The aim was to find which of 11 crystals that contain magnesium has a band gap of 1.831 eV, within 0.100 eV. Candidates were calculated one after another using PBE in Elk. The geometries come from an earlier relaxation with PBEsol.

The table below gives the known mean atomic mass for each candidate.

```
candidate     structure  mean atomic mass (u)
MgAu          CsCl type                   111
MgPd          CsCl type                    65
MgCdSe2            R-3m                    74
MgZn2O3           P-3m1                    34
MgZnCdS3           P3m1                    50
MgSe          rock salt                    52
MgO           rock salt                    20
Mg2SO            P4/mmm                    24
Mg2ZnAu3          P-3m1                   117
Mg2Cd      antifluorite                    54
Mg3ZnSe4          Pm-3m                    57
```

For crystals that contain magnesium, earlier results indicate that the band gap is mostly smaller where the mean atomic mass is higher. The choice of candidates follows this trend. The first candidate was MgPd, with a band gap of 0.000 eV. The last result fell short of the target. We therefore moved to a lower mean atomic mass and calculated MgZn2O3 (34 u), obtaining 1.956 eV. The value was too high. The next candidate, MgZnCdS3, has a higher mean atomic mass of 50 u, and it gave 1.812 eV. It is therefore the crystal that was looked for. The search required three runs.